**Screening crystals that contain selenium by longitudinal speed of sound**

The target is a longitudinal speed of sound of 3.95 km/s, with a tolerance of 0.06 km/s, among 9 crystals that contain selenium. Each candidate is calculated separately with SG4 in VASP 6.6.1.

For each candidate, the volume per atom from earlier calculations is as follows.

```
candidate     structure  volume per atom (Å³)
HgSe        zinc blende                  29.0
ScCuSe2           I-42d                  23.5
Ga2TeSeS             Cc                  26.4
InCu2BSe4           I-4                  20.1
Hg2SeS            P-4m2                  27.2
GaHgSbSe            R3m                  28.6
Ba2HfSe2S2       I4/mmm                  27.7
Ga2TeSe2         I4_1md                  27.9
Ga3CuP2Se2        P-4m2                  20.7
```

Among crystals that contain selenium, a larger volume per atom has mostly gone with a lower longitudinal speed of sound in earlier results, so the next candidate is chosen accordingly.

The first candidate is GaHgSbSe, with a longitudinal speed of sound of 3.43 km/s. Since the value falls short, a candidate with a smaller volume per atom comes next. That is Ga2TeSeS (26.4 Å³), which gives 3.20 km/s. The value for Ga2TeSeS went away from the target despite its volume per atom, so that property alone does not settle it. The search goes on from here. Since the value falls short, a candidate with a smaller volume per atom comes next. That is ScCuSe2 (23.5 Å³), which gives 3.93 km/s. That matches the target within the tolerance, so the search stops with this crystal.